Determination of the share of Ga replaced by B that sets the mean nearest-neighbour distance of GaAs (zinc blende)

To find the share of Ga replaced by B giving GaAs (zinc blende) a mean nearest-neighbour distance of 2.223 Å (tolerance 0.020 Å), a series of TPSS calculations was run in VASP. Runs are limited to 0, 25, 50, 75 and 100 %.

At 100 %, the calculated value is 2.082 Å.

Run 1 was made at an extreme setting. Its result falls short of the target, which leaves the settings on one side as the only candidates. 75 % follows and yields 2.166 Å.

A straight line through the last two points meets the target at about 58 %, so the next run is at 50 %, the nearest available setting. It gives 2.227 Å.

This is within the tolerance, and the search ends.